### Which of the crystals of space group Fmm2 has the wanted formation energy

There are 9 crystals of space group Fmm2 to choose from. We want one whose formation energy is -0.30 eV/atom, to within 0.01 eV/atom. The formation energy is calculated for each candidate in turn, with GPAW at the LDA level. Earlier calculations give the volume per atom of each candidate. The table below lists them.

```
candidate      volume per atom (Å³)
In4TeSe2S                    25.743
BN                            8.625
MnFe3B2                       8.226
Li6Zn2Ir6GeSn                13.234
GaInAg2Te4                   30.156
Ga2In2Te3Se                  26.464
CdCu2SnSe2S2                 21.572
Li6Zn2Pt6GeSn                13.894
Sn2Pb2SeS3                   24.709
```

Earlier results for crystals of space group Fmm2 show a trend. Those with a larger volume per atom mostly have a higher formation energy. We use this to guide the choice.

We start with CdCu2SnSe2S2. The result is -0.42 eV/atom. Below target. The next choice is In4TeSe2S, with a larger volume per atom of 25.743 Å³. Its result is -0.37 eV/atom. The value falls short. Ga2In2Te3Se has a larger volume per atom, namely 26.464 Å³. We calculate it and get -0.30 eV/atom. This crystal meets the target of -0.30 eV/atom within the tolerance. We stop here, after three runs.